**Which biaxial strain in the (001) plane gives the mean nearest-neighbour distance we want for Cd4TeSe2S (Pm)**

The question for this entry: at which biaxial strain in the (001) plane does the mean nearest-neighbour distance of Cd4TeSe2S (Pm) reach 2.589 Å, within 0.001 Å? We answer it with PBEsol calculations in VASP 6.6.1. Runs are possible only at -2, -1, 0, +1 and +2 %.

A first calculation at 0 % yields 2.601 Å. The value so far is too high. Since stretching a crystal usually moves its atoms apart, the next setting to try is -2 %, which gives 2.589 Å. This is within the tolerance, and the search is complete after two runs.